Using PBE+D3(BJ) in the unnamed plane-wave code, I calculate the mean nearest-neighbour distance of one candidate at a time until one of 10 crystals that contain titanium reaches 2.3972 Å, within 0.0090 Å.

The table below gives the mean atomic mass of each candidate, which is known in advance.

| candidate | structure | mean atomic mass (u) |
|---|---|---|
| Ti3ReSe3S5 | P3m1 | 61 |
| TiPS3 | R-3 | 35 |
| Hf3TiSe8 | C2/m | 101 |
| TiSeS | P-3m1 | 53 |
| Ti2TeSeS2 | P3m1 | 61 |
| Ti2Te3Se | P3m1 | 93 |
| Ti2Br3Cl3 | R3 | 55 |
| Ti3Te2Se4 | P-3m1 | 79 |
| ZrTiSe4 | P2/m | 76 |
| Ti2V2SeS7 | P3m1 | 42 |

Earlier results for crystals that contain titanium show that those with a higher mean atomic mass mostly have a larger mean nearest-neighbour distance. I use this to guide my choice. For Ti3Te2Se4, the first crystal I calculate, the result is 2.6119 Å. That is too high, so I turn to a crystal with a lower mean atomic mass: TiSeS, whose mean atomic mass is 53 u. It gives 2.4755 Å. From the last two results, a straight line suggests a mean atomic mass near 38 u. I take TiPS3, the nearest of those left at 35 u, and obtain 2.1493 Å. Since the value is too low, I choose a crystal with a higher mean atomic mass, namely Ti2V2SeS7 at 42 u. Its result is 2.3843 Å. My four runs did not turn up the crystal I was after. Judging by the results and by the rule that steered the search, its mean atomic mass ought to lie between 42 u and 53 u. I have no untried candidate there, so I stop. The best I found was Ti2V2SeS7, at 2.3843 Å.